At which pressure does MgAg (CsCl type) have a change in volume per atom of -2.6 %, within 0.3 %? This is determined with PBEsol calculations in Quantum ESPRESSO. Permitted settings for the runs are 2, 4, 6 and 8 GPa. Intermediate values are not available.

Run 1 is at 6 GPa: -6.6 %.

The value is below target. To find the direction, the next run is at 2 GPa: -2.5 %.

The result lies within the tolerance, and no further runs are needed.

Between the runs, interpolation gives about 2.10 GPa for exactly -2.6 %.